### Identification of a crystal with a specified formation energy among crystals that contain tungsten

One of 10 crystals that contain tungsten with a formation energy of -0.692 eV/atom, within a tolerance of 0.040 eV/atom, is sought. The candidates are calculated in turn with LDA, using Quantum ESPRESSO. The table below lists the volume per atom of the candidates, as obtained in earlier calculations.

\begin{tabular}{lrr}
\hline
candidate & structure & volume per atom (Å³) \\
\hline
TaWN2 & P-6m2 & 10.171 \\
TaCrWC & P-6m2 & 12.559 \\
TiAlW2 & Heusler & 14.836 \\
VWSi2 & Pmmm & 13.120 \\
WMoN2 & P6\_3/mmc & 9.734 \\
WSiGe & Cmcm & 13.863 \\
NbW2Mo3 & C2/m & 15.470 \\
Ta2W3C2N3 & Pm & 10.210 \\
WMoSiC & Pmm2 & 12.487 \\
TaWN & P3m1 & 12.270 \\
\hline
\end{tabular}

The choice is guided by a trend seen in earlier results for crystals that contain tungsten: among them, a larger volume per atom mostly goes with a higher formation energy.

The search begins with VWSi2, and its formation energy is found to be -0.145 eV/atom. A crystal with a smaller volume per atom is needed because the last value is too high. The choice falls on Ta2W3C2N3 (volume per atom 10.210 Å³), which gives -0.843 eV/atom. To raise the result, a crystal with a larger volume per atom is required, and TaWN, with 12.270 Å³, is selected. It gives -0.686 eV/atom. With this, the crystal that was sought has been found.